Which of 15 crystals of space group P-3m1 has an effective hole mass of 1.093 mₑ, within 0.060 mₑ, is determined with PBE in Quantum ESPRESSO 7.5, the effective hole mass being calculated for one candidate at a time.

Values of the band gap, obtained in earlier calculations, are given for each candidate in the following table.

```
candidate     band gap (eV)
CdPb2S3                 0.7
ScGa3O6                 2.2
CaCd2P2                 0.8
KTlBr2                  3.2
Zr2SN2                  0.6
Cs2RbSn3I9              0.5
CsAg3O2                 1.4
K2ZrWCl6                0.4
MgMnSe2                 0.4
KTlCl2                  3.7
BaSr2TiSn2O9            2.5
SrMg2N2                 1.7
KTlI2                   3.0
LaYSc2O6                3.3
LaLuAl2O6               3.4
```

The choice is guided by earlier results for crystals of space group P-3m1, in which those with a larger band gap mostly have a larger effective hole mass.

1. KTlI2 is calculated first and yields 1.227 mₑ.
2. Since the target has been exceeded, BaSr2TiSn2O9 is chosen for its smaller band gap of 2.5 eV, and it gives 1.109 mₑ.

The crystal sought is thus found after two runs.